At which strain along [001] under uniaxial stress does the volume per atom of Si2SnC (Fmm2) reach 19.22 Å³, within 0.02 Å³? This was determined with LAK calculations in VASP. Only the settings -1, 0, +1 and +2 % were accessible in the calculations.

The search begins at -1 %, where the result is 19.00 Å³.

The value obtained so far is too low. Since stretching a crystal usually gives it more volume, the next run uses +1 %, which gives 19.21 Å³.

With this value inside the tolerance, the search is complete.